Question: at which strain along [010] under uniaxial stress does the transverse strain of Al4Ga4As5P3 (Pm) reach -0.18 %, within 0.04 %? Calculations with PBEsol in the unnamed code are used to find out. The available settings are -1.6, -0.8, +0.8 and +1.6 %, and no others can be run.

Run 1, at -0.8 %, yields 0.19 %.

A crystal that is stretched in one direction usually shrinks across it. With the value too high, that points to +0.8 % as the next setting. Result: -0.19 %.

Target reached, and the search ends after two runs.

Exactly -0.18 % lies at about +0.758 % by interpolation between runs.